Using UPET with PET-OMat-S, we search for the biaxial strain in the (100) plane at which the density of MnCdCoSi (P4mm) comes to 7.58 g/cm³ within 0.02 g/cm³. The choice is restricted to the settings 0, +1.2, +2.4 and +3.6 %, since runs are possible at these values only.

A first calculation at 0 % yields 7.82 g/cm³. So far the value is too high. Since stretching a crystal usually lowers its density, the next run moves to the side that this points to, with +1.2 %, and gives 7.70 g/cm³. A linear estimate from the last two results puts the target near +2.4 %. We therefore run at +2.4 %, the closest available setting, and obtain 7.57 g/cm³. With the result inside the tolerance around the target of 7.58 g/cm³, the search is complete.